**Tuning the mean nearest-neighbour distance of GaCu3N (Pm-3m) through the pressure**

The question is at what pressure the mean nearest-neighbour distance of GaCu3N (Pm-3m) equals 2.0785 Å, give or take 0.0020 Å. Each run is a PBEsol calculation in VASP 6.6.1. The available settings are 0, 2.5, 5, 7.5 and 10 GPa, and no others.

Run one is at 0 GPa and yields 2.1227 Å. The value so far is too high. Since pressure usually brings the atoms closer together, the next setting to try is 2.5 GPa. It gives 2.1105 Å.

A linear estimate from the last two points puts the target near 9.1 GPa. We run the closest available setting, 10 GPa, and get 2.0790 Å. That is within the tolerance, so the search stops here.